Tuning the in-plane stress of C (R-3m) by biaxial strain in the (0001) plane

Task: find the biaxial strain in the (0001) plane at which the in-plane stress of C (R-3m) reaches −12.29 GPa, within 3.00 GPa. Calculations with r2SCAN+rVV10 in VASP 6.6.1 answer this. Runs are possible only at -2, -1, +1 and +2 %.

A first calculation at −2 % returns −28.52 GPa.

Current value: too low. It is known that more stretching needs more tensile stress. Accordingly, +1 % comes next and gives 12.25 GPa.

From the last two runs, a linear estimate gives roughly −0.8 %. −1 % is the nearest setting on offer, and it yields −13.55 GPa.

Close enough to −12.29 GPa. The search stops after three runs.

Listed here in chronological order are all the runs just described.

```
strain (%)	in-plane stress (GPa)
-2	-28.52
1	12.25
-1	-13.55
```